Which of 13 crystals of space group Pm that contain selenium has a formation energy of −0.20 eV/atom, to within 0.03 eV/atom? I answer it with PBE+D3(BJ) in GPAW, one candidate after another.

Earlier calculations give the volume per atom for each candidate, listed below.

```json
[
  {"candidate": "In2SbAsTe5Se", "volume per atom (Å³)": 28.46},
  {"candidate": "ZrTiSe2S2", "volume per atom (Å³)": 21.11},
  {"candidate": "NbGaSe2S2", "volume per atom (Å³)": 21.54},
  {"candidate": "GaAgSeS", "volume per atom (Å³)": 18.92},
  {"candidate": "BiSbTe2Se", "volume per atom (Å³)": 30.67},
  {"candidate": "TiSnSe2S2", "volume per atom (Å³)": 22.19},
  {"candidate": "Bi4Te3Se2S", "volume per atom (Å³)": 30.32},
  {"candidate": "Sn2Se3S", "volume per atom (Å³)": 24.70},
  {"candidate": "HfPtSe3S", "volume per atom (Å³)": 21.37},
  {"candidate": "Nb2Mo2Te3Se5", "volume per atom (Å³)": 21.97},
  {"candidate": "AlGaIn2Te2Se2", "volume per atom (Å³)": 29.48},
  {"candidate": "LuNbSe6", "volume per atom (Å³)": 22.17},
  {"candidate": "WMoSe2S2", "volume per atom (Å³)": 18.56}
]
```

Earlier results for crystals of space group Pm that contain selenium show that those with a larger volume per atom mostly have a higher formation energy, and I use that to guide the choice.

For GaAgSeS, the first candidate, the formation energy comes out at −0.31 eV/atom.

Too low, so I move to a larger volume per atom. ZrTiSe2S2 has 21.11 Å³ and comes out at −1.38 eV/atom.

ZrTiSe2S2 breaks the rule of thumb and lands further from the target. The volume per atom is only part of it. Since the result lies below the target, I pick BiSbTe2Se, whose volume per atom is larger at 30.67 Å³. It gives −0.21 eV/atom.

This lies within the tolerance, so the search ends with this crystal after three runs.